The aim is to set the pressure so that CoPd3Si2Ge2 (Pm) reaches a lattice parameter b of 3.33 Å, to within 0.01 Å. Calculations with LDA in VASP are used for this. We can only run the calculations at 0, 3, 6 and 9 GPa.

We start at 0 GPa. The result is 3.36 Å. The current value is too high. It is known that pressure usually shortens the lattice parameters. This points towards 6 GPa, which gives 3.31 Å.

On a straight line through the last two results, the target lies at about 3.6 GPa. At 3 GPa, the nearest available setting, we get 3.33 Å. This meets the target of 3.33 Å. We stop here.